One at a time, 11 crystals of space group P-43m are calculated with PET-OMat-S+D3(BJ) in UPET until one gives a density of 3.071 g/cm³ within 0.060 g/cm³.

The table below lists the known mean atomic mass of every candidate.

```
candidate  mean atomic mass (u)
Be3CdSe4                   56.9
Cd4Te3Se                  113.9
Al3InAs4                   61.9
TaCu3Te4                  110.2
ZnCd3Te4                  114.1
Cd4SeS3                    78.1
Mg3HgSe4                   73.7
In4SbP3                    84.2
Mg4Se3S                    45.8
Al4Sb3As                   68.5
ZnCd3S4                    66.4
```

Earlier results for crystals of space group P-43m indicate that those with a higher mean atomic mass mostly have a higher density, which is used to guide the search.

For Al3InAs4, the first candidate, the calculated density is 4.274 g/cm³. Next is Mg4Se3S, whose mean atomic mass of 45.8 u is lower. Its result is 3.050 g/cm³. The result matches the target of 3.071 g/cm³, so this crystal is the one sought.